Finding the biaxial strain in the (0001) plane that gives NaCNO (R3m) its wanted effective hole mass

Which biaxial strain in the (0001) plane gives NaCNO (R3m) an effective hole mass of 2.52 mₑ, within 0.01 mₑ, is the question here, and calculations with PBEsol in Quantum ESPRESSO settle it. We restrict the runs to -1, 0, +1 and +2 %, and no intermediate settings are computed.

We begin at 0 % and obtain 2.44 mₑ. We need a second point to find the direction, as the result is too low. At -1 %, the calculation yields 2.41 mₑ. The two most recent runs define a straight line that meets the target at about +2.7 %. The run at +2 %, the nearest available setting, gives 2.52 mₑ. This is within the tolerance of the target value, so the search ends.

The table below lists every run described above, in the order in which it was made.

```
strain (%)	hole mass (mₑ)
0	2.44
-1	2.41
2	2.52
```